**Finding the biaxial strain in the (001) plane that gives Y2Sc2InN5 (I4mm) a chosen density**

Suppose we want the density of Y2Sc2InN5 (I4mm) to be 5.711 g/cm³, within 0.010 g/cm³. At which biaxial strain in the (001) plane does this happen? We find out through calculations with MACE-MPA-0, run in MACE. Only -2, -1, 0, +1 and +2 % are available as settings for the runs, and any answer must be chosen from among them.

We begin with a first run at 0 %, which gives 5.675 g/cm³. With a value that is too low, we can use what physics tells us to pick the next setting. In this case stretching a crystal usually lowers its density, which points toward -2 %, and that setting gives 5.758 g/cm³. A straight line through the last two runs reaches the target at about -0.9 %. The nearest setting available is -1 %, and it gives 5.732 g/cm³. The target 5.711 g/cm³ lies between the results for -1 % and 0 %, which are neighbouring settings, yet neither result falls within the tolerance. The closer of the two is -1 %, with 5.732 g/cm³. A straight line between the two results would reach the target at about -0.6 %.